For CoCu5Sn6 (P-3m1), the strain along [1-100] under uniaxial stress giving a density of 7.954 g/cm³ within 0.005 g/cm³ is sought by calculation (PBE, VASP). Only the following settings are open for runs: -2, -1, 0, +1 and +2 %.

Starting at 0 %, the result is 7.974 g/cm³. So far the value is too high. The next run uses +1 %, chosen because stretching a crystal usually lowers its density. It gives 7.951 g/cm³. The target was 7.954 g/cm³, and this result is within tolerance. Done.